### The bulk modulus of Al (fcc) as a function of share of Al replaced by Cu

This section locates, by PBEsol calculations in the unnamed plane-wave code, the share of Al replaced by Cu for which the bulk modulus of Al (fcc) equals 158.4 GPa within 3.0 GPa. Calculations are available only at 0, 25, 75 and 100 %.

The first run, at 75 %, gives 152.6 GPa. The result lies below the target. To establish the direction, a second run at 0 % is needed, and it gives 81.4 GPa. The last step moved in the wrong direction, so the next run is at 100 %, on the other side. It gives 168.3 GPa. Neither 75 % nor 100 % reaches 158.4 GPa within the tolerance, although the two neighbouring settings bracket it. A linear fit through both results gives about 84 %. The best available setting is 75 %, with 152.6 GPa.